Which of the films with (100) faces has the wanted electron affinity

The target is an electron affinity of 4.07 eV, within 0.09 eV. There are 11 films with (100) faces to choose from. Candidates are calculated one by one, using r2SCAN+D3(BJ) in the unnamed plane-wave code. We start from known values. Earlier calculations give the band gap of all candidates, listed here.

```
candidate        crystal structure    film  band gap (eV)
ZnO(100)                  P4_2/mnm  11.0 Å           1.41
ZrHfO4(100)                   Pmmn   7.2 Å           4.06
MgZnHgTe3(100)                Imm2  11.2 Å           1.57
MgZn2Te3(100)                 Imm2  10.9 Å           2.39
Ag2SnSeS2(100)              Cmc2_1  18.3 Å           0.92
LaScO3(100)                   Pnma  11.5 Å           4.04
ZnP2(100)                   Pna2_1  18.4 Å           1.62
Zn4CdTe4Se(100)               Imm2   8.6 Å           2.20
ZrTiO4(100)                   Pmma   3.9 Å           3.28
SiC(100)                      C2/m  19.9 Å           0.69
ZnCd2Se2S(100)               I-4m2  10.5 Å           1.84
```

Earlier results cover films with (100) faces. In them, the electron affinity is mostly smaller where the band gap is larger. This helps decide which candidate to try. ZrHfO4(100) is calculated first. The result is 2.05 eV. The result is below the target. A crystal with a smaller band gap is needed. ZnO(100) has a band gap of 1.41 eV, and it gives 4.36 eV. A straight line through the last two results puts the target at a band gap of about 1.74 eV. Among the crystals left, ZnCd2Se2S(100) comes nearest, at 1.84 eV. It gives 4.08 eV. The value lies within the tolerance. The crystal we wanted has been found.